## Screening crystals of space group Pnnm for a target minimum direct gap

Among 9 crystals of space group Pnnm, a crystal with a minimum direct gap of 2.322 eV, within 0.300 eV, is sought. The candidates are calculated individually with G0W0@PBE in VASP 6.6.1. Prior to these calculations, all structures were relaxed using PBEsol.

For all candidates, the mean atomic mass is available in advance, as follows.

| candidate | mean atomic mass (u) |
|---|---|
| OsSe2 | 116.06 |
| RuSe2 | 86.34 |
| SrCl2 | 52.84 |
| CaI2 | 97.96 |
| CaCl2 | 36.99 |
| OsAs2 | 113.36 |
| InS | 73.44 |
| MgCl2 | 31.74 |
| RuP2 | 54.34 |

Earlier results for crystals of space group Pnnm show that those with a higher mean atomic mass mostly have a smaller minimum direct gap. This relation guides the choice of the next candidate. The search starts with MgCl2, and the result is 7.607 eV. The last value being too high, RuSe2 follows, with a higher mean atomic mass of 86.34 u. It returns 1.046 eV. From the last two results, a straight line indicates a mean atomic mass of roughly 75.72 u. InS, whose mean atomic mass of 73.44 u is nearest among those left, gives 2.193 eV. Since the value is sufficiently close to the target of 2.322 eV, this is the crystal that was being looked for. The search required three runs.